Which of 12 crystals of space group Im-3m has a Debye temperature of 525.79 K, within 10.00 K? This was determined by calculating the Debye temperature of one candidate at a time in UPET with PET-OMAD-S. For each candidate, volume per atom is already known from earlier calculations and is listed here:

```json
[
  {"candidate": "AlRu4Si3", "volume per atom (Å³)": 12.40},
  {"candidate": "Al4CoRu3", "volume per atom (Å³)": 12.73},
  {"candidate": "Y4CuIr3", "volume per atom (Å³)": 19.49},
  {"candidate": "Al4Co3Os", "volume per atom (Å³)": 11.90},
  {"candidate": "Y4Cu3Ir", "volume per atom (Å³)": 19.79},
  {"candidate": "TaW7", "volume per atom (Å³)": 15.90},
  {"candidate": "Ti4FeRe3", "volume per atom (Å³)": 14.19},
  {"candidate": "Cd7Pt3", "volume per atom (Å³)": 20.60},
  {"candidate": "Sc3AlIr4", "volume per atom (Å³)": 15.43},
  {"candidate": "Sc4CuAg3", "volume per atom (Å³)": 18.67},
  {"candidate": "AgTe3", "volume per atom (Å³)": 27.37},
  {"candidate": "Ti4BeRu3", "volume per atom (Å³)": 13.85}
]
```

Since earlier results for crystals of space group Im-3m show that a lower Debye temperature is mostly found together with a larger volume per atom, the candidates were chosen accordingly.

1. The search begins with AgTe3. Its Debye temperature comes out as 183.71 K.
2. This is too low, so a crystal with a smaller volume per atom is taken next: TaW7, with a volume per atom of 15.90 Å³. It gives 320.46 K.
3. Too low a value is obtained, so the search moves to a smaller volume per atom. Al4Co3Os, at 11.90 Å³, gives 558.45 K.
4. The linear estimate based on the last two points gives a volume per atom of about 12.45 Å³. Among the candidates not yet calculated, AlRu4Si3 is closest at 12.40 Å³. It gives 520.76 K.

This crystal is thus the one that was sought, found after four runs.